# Searching among crystals of four elements for a crystal with a chosen Young's modulus

Among 12 crystals of four elements, one with a Young's modulus of 108.9 GPa within 10.0 GPa is sought. The calculations use PET-OMat-S+D3(BJ) in UPET, one candidate at a time. From earlier calculations, mean nearest-neighbour distance is already known for each candidate:

| candidate | structure | mean nearest-neighbour distance (Å) |
|---|---|---|
| AlGa4In2N7 | Imm2 | 1.9913 |
| Sb2TeSeS | Pm | 2.8428 |
| K4MgNi3F12 | Im-3m | 2.1795 |
| Bi2Sb4Te6Se3 | C2/m | 2.9898 |
| Cs2SrZnBr6 | I4/m | 2.8831 |
| Ga4TeSe2S | P2/m | 2.4548 |
| AlGaInN3 | C2/m | 2.1050 |
| Mg2SiSnN4 | Aem2 | 1.8639 |
| Al3Ga3AsP5 | P3m1 | 2.3703 |
| In4SbAs2P | P-42m | 2.6339 |
| Sc6GaIn2N9 | P-31m | 2.2213 |
| Cu2HgSiTe4 | Ama2 | 2.5825 |

For crystals of four elements, earlier results indicate that Young's modulus mostly falls where mean nearest-neighbour distance is larger. The search uses this to pick candidates.

1. For the first candidate, Mg2SiSnN4, the Young's modulus comes out at 193.1 GPa.
2. Since the result is above the target, K4MgNi3F12 is chosen next for its larger mean nearest-neighbour distance of 2.1795 Å. Its result is 108.8 GPa.

Here the result is within the tolerance around the target 108.9 GPa, so this is the crystal sought.